Using PET-OMat-S in UPET, we search for the pressure at which the density of ZnS (zinc blende) equals 4.380 g/cm³ within 0.020 g/cm³. Calculations can be run at 0, 2.5, 5, 7.5 and 10 GPa and at no other settings.

We start at 0 GPa and obtain 4.005 g/cm³. The value so far is too low. Since pressure raises the density, the next run used 5 GPa, which gave 4.263 g/cm³. A straight line through the last two results meets the target at about 7.3 GPa, so we run at the nearest available setting, 7.5 GPa, and get 4.376 g/cm³. This is close enough to the target, and the search ends after three runs.

The runs described above are collected below in the order they were carried out.

| pressure (GPa) | density (g/cm³) |
|---|---|
| 0 | 4.005 |
| 5 | 4.263 |
| 7.5 | 4.376 |